**A search over biaxial strain in the (0001) plane for a chosen mean nearest-neighbour distance of Ta2C (CdI2 type)**

To find the biaxial strain in the (0001) plane at which Ta2C (CdI2 type) had a mean nearest-neighbour distance of 2.1967 Å, within 0.0007 Å, a series of revPBE calculations was run in Quantum ESPRESSO 7.5. Only the settings -1.5, -1, -0.5 and 0 % were available for the runs.

The first value obtained, at 0 %, was 2.2009 Å. Because stretching a crystal usually moves its atoms apart, and the value obtained so far was too high, the appropriate next setting was −1 %. It gave 2.1916 Å. A straight line through the last two runs reached the target at about −0.45 %. The nearest available setting was −0.5 %, which gave 2.1963 Å. Since this fell within the tolerance, the search stopped after three runs.

Each run described above appears in the table below, ordered by when it was made.

| strain (%) | mean nearest-neighbour distance (Å) |
|---|---|
| 0 | 2.2009 |
| −1 | 2.1916 |
| −0.5 | 2.1963 |